**The biaxial strain in the (001) plane at which Ti2WMoCN (Imm2) reaches a chosen volume per atom**

Using optB88-vdW in CP2K 2026.2, I searched for the biaxial strain in the (001) plane at which the volume per atom of Ti2WMoCN (Imm2) equals 12.765 Å³, within a tolerance of 0.007 Å³. Please keep in mind that the runs are restricted to 0, +0.5, +1 and +1.5 %.

The calculation at 0 %, the first of the series, gave 12.667 Å³.

It is known that stretching a crystal usually gives it more volume. As the value was too low, the next run used +0.5 %, and the result was 12.720 Å³.

A linear estimate based on the last two runs gives about +0.92 %, so I took the nearest available setting, +1 %. It gave 12.768 Å³.

As this is within the tolerance, no further runs were needed. The search took three runs in total.